**Which of the crystals of space group C2/m has the wanted mean nearest-neighbour distance**

Among 12 crystals of space group C2/m, which has a mean nearest-neighbour distance of 1.76 Å? We accept a deviation of 0.03 Å. The mean nearest-neighbour distance comes from PET-OMAD-S calculations in UPET, one candidate at a time. The mean atomic mass of every candidate is known in advance. It is listed below.

| candidate | mean atomic mass (u) |
|---|---|
| Al5Tl2 | 77.7 |
| TiW3 | 149.8 |
| Sr2ZrHfN4 | 62.6 |
| V2ZnCdO7 | 35.6 |
| Au3Pd2Ir | 166.0 |
| Zr5CN4 | 52.4 |
| NaTlSb2Se4 | 98.3 |
| Ge5Sn2Se7 | 82.4 |
| Nb8CN7 | 53.3 |
| Ta3WO8 | 71.2 |
| ZrPtSn2S8 | 65.0 |
| Y2Hf2O7 | 58.8 |

Among crystals of space group C2/m, those with a higher mean atomic mass mostly have a larger mean nearest-neighbour distance, according to earlier results. The search follows this.

We start with Sr2ZrHfN4, which gives 2.34 Å.

The result exceeds the target, so a lower mean atomic mass is needed. V2ZnCdO7 has 35.6 u and gives 1.78 Å.

This crystal fits. No further candidate is needed.